## Search over share of Hf replaced by Ti for a target mean nearest-neighbour distance in ZrHf3O8 (Amm2)

Task: find the share of Hf replaced by Ti at which the mean nearest-neighbour distance of ZrHf3O8 (Amm2) reaches 2.0689 Å, within 0.0090 Å. Calculations use PBEsol in GPAW 26.7.0. Only 0, 33.3, 66.7 and 100 % are available as settings for the runs.

The first run, at 100 %, gives 1.8857 Å. Setting 66.7 % was chosen next. The first run, at the end of the available range, had given a value below the target, which leaves only settings on one side. The run with 66.7 % gives 1.9831 Å. Fitting a straight line to the last two results puts the target near 37 %. A run at 33.3 %, the nearest available setting, yields 2.0092 Å.

The last step went the right way but not far enough. The next run, at 0 %, gives 2.0729 Å. This agrees with the target within tolerance, which ends the search. An interpolation between the runs places exactly 2.0689 Å at about 2.1 %.